We look for a minimum direct gap of 2.243 eV, within 0.070 eV, among 11 crystals of space group P-4m2. The minimum direct gap is calculated with PBE in CP2K 2026.2, one candidate at a time. Here is the formation energy of each candidate, as found in earlier calculations.

| candidate | formation energy (eV/atom) |
|---|---|
| Zn3Sn2PbP6 | −0.155 |
| KLiSnN2 | 0.000 |
| LaNbO4 | −2.741 |
| ZrTiPd2Sn2 | −0.610 |
| ZrHfGe2O8 | −2.291 |
| Hf3GeO8 | −2.945 |
| YGaP2 | −0.641 |
| ZrHfO4 | −3.487 |
| InBN2 | 0.059 |
| Zr2HfTiO8 | −3.293 |
| LuNbO4 | −2.918 |

To choose, we use what earlier results show for crystals of space group P-4m2. Those with a higher formation energy mostly have a smaller minimum direct gap.

1. We start with KLiSnN2. The result is 0.673 eV.
2. That is too low. So next we pick a crystal with a lower formation energy: ZrHfGe2O8, at −2.291 eV/atom. It gives 0.882 eV.
3. Too low. The next candidate should have a lower formation energy. We choose Zr2HfTiO8, whose formation energy is −3.293 eV/atom, and get 2.289 eV.

So the search ends here, after three runs. This is the crystal we wanted.